### Which biaxial strain in the (100) plane gives Cd3HgTe3S (Pm) the mean nearest-neighbour distance we want?

Using PBEsol in VASP, we search for the biaxial strain in the (100) plane at which the mean nearest-neighbour distance of Cd3HgTe3S (Pm) equals 2.669 Å within 0.001 Å. You can only run the calculation at the following settings: -0.5, 0, +0.5 and +1 %.

The first run, at +1 %, gives 2.681 Å.
We move to 0 %, since the value so far is too high and stretching a crystal usually moves its atoms apart. This run gives 2.671 Å.
The result moved the right way without reaching the target. A run further on, at -0.5 %, gives 2.666 Å.
The target of 2.669 Å sits between the results for -0.5 % and 0 %, but no setting lies between these two, and neither result is within the tolerance. The closest is 0 %, with 2.671 Å. A straight line through both results hits the target at about -0.20 %.